# Which of the crystals of three elements reaches a target transverse speed of sound

Which of 15 crystals of three elements has a transverse speed of sound of 3.9 km/s, within 0.1 km/s? We calculate the transverse speed of sound candidate by candidate with PET-OMAD-S in UPET. Before the search starts, we list the volume per atom of each candidate from earlier calculations.

| candidate | structure | volume per atom (Å³) |
|---|---|---|
| OsAsS | P2_1/c | 16.2 |
| Ba3Ge2Pb7 | C2/m | 31.2 |
| VPO4 | I4_1/a | 8.7 |
| HfSi2C3 | Cmc2_1 | 11.8 |
| ZnBe2Cu3 | P-3m1 | 10.5 |
| SrZn2N2 | P-3m1 | 13.2 |
| CdSO4 | I-4 | 17.8 |
| TiV2Si6 | C222 | 12.9 |
| TaWO4 | Cmmm | 11.3 |
| HfMoN2 | P4/mmm | 10.6 |
| Al5InP6 | Cm | 21.2 |
| SnPbSe2 | P4/mmm | 27.4 |
| ScAlO3 | R3c | 9.8 |
| SrAgP | P6_3/mmc | 22.5 |
| KAg3Br4 | Pm-3m | 25.1 |

Among crystals of three elements, a larger volume per atom has mostly gone together with a lower transverse speed of sound in earlier results, and the search makes use of this.

The first candidate is ZnBe2Cu3, and its transverse speed of sound comes out as 2.7 km/s.

The result lies below the target. We move to a smaller volume per atom and choose VPO4 (8.7 Å³), which yields 3.9 km/s.

That is within the tolerance, so the search has found its crystal.